Here the goal is a minimum direct gap of 2.3 eV, to within 0.1 eV, among 12 crystals that contain sulfur. I did the calculations one by one with PBE+D3 in CP2K.

Here is the formation energy for each candidate, taken from earlier calculations:

| candidate | formation energy (eV/atom) |
|---|---|
| Cd3SeS2 (C2) | −0.6078 |
| Cd2SbPS6 (Cm) | −0.3721 |
| In2SeS (P-3m1) | −0.5922 |
| Sb2Te2S (R3m) | −0.1485 |
| MgS (rock salt) | −1.5415 |
| NaLaS2 (I4_1/amd) | −2.0164 |
| ZnGa2S4 (I-4) | −0.9090 |
| In2SeS (P-6m2) | −0.5917 |
| Zn2Cd2SeS3 (Pm) | −0.7525 |
| BiSb3S6 (R3m) | −0.2875 |
| In2SeS (R3m) | −0.5931 |
| Sn4SeS7 (P3m1) | −0.4211 |

Earlier results for crystals that contain sulfur suggest that the minimum direct gap is mostly smaller when the formation energy is higher. That guided my choice.

1. For Cd2SbPS6, my first candidate, the minimum direct gap is 1.4 eV.
2. That is too low. The next candidate has a lower formation energy. It is Zn2Cd2SeS3, at −0.7525 eV/atom, and it gives 0.9 eV.
3. That result for Zn2Cd2SeS3 goes against the trend, so the formation energy alone doesn't decide it. I continued from this point. To bring the value up, MgS is chosen for its lower formation energy (−1.5415 eV/atom). Result: 3.7 eV.
4. This is too high, so a crystal with a higher formation energy is next: ZnGa2S4, with −0.9090 eV/atom. It gives 2.3 eV.

So this is the crystal I was looking for.